# Search for the strain along [0001] under uniaxial stress that gives Pt6Si2Ge (P-6) a target density

The question is at which strain along [0001] under uniaxial stress the density of Pt6Si2Ge (P-6) reaches 15.836 g/cm³, within 0.010 g/cm³. Calculations with PET-OMat-S in UPET answer it. The set of accessible settings is limited to -2, -1, 0, +1 and +2 %.

The search starts at -2 %. The result is 15.883 g/cm³. The last result was too high. It follows from physics that stretching a crystal usually lowers its density. The search accordingly proceeds to -1 %. The run gives 15.834 g/cm³. The condition is fulfilled. No further runs are needed. Interpolation between the runs places the exact value of 15.836 g/cm³ at about -1.04 %.